The search described below seeks the biaxial strain in the (0001) plane at which NiS (NiAs type) has a Fermi velocity of 3.52 ×10⁵ m/s, within 0.01 ×10⁵ m/s, with every run done with r2SCAN in VASP 6.6.1. Runs are available at -2.4, -1.2, 0, +1.2 and +2.4 % and at no other settings, which means the setting in question can only be one of these.

At 0 %, the first value obtained is 3.49 ×10⁵ m/s. Being too low, this value calls for a second run to settle the direction, made at +2.4 % and giving 3.55 ×10⁵ m/s. From a straight line through the last two runs, the target should be reached at about +1.2 %. The next run is therefore made at +1.2 %, the nearest setting available, and gives 3.52 ×10⁵ m/s. Since the value is within the tolerance, the search ends at this run, having used three runs in total.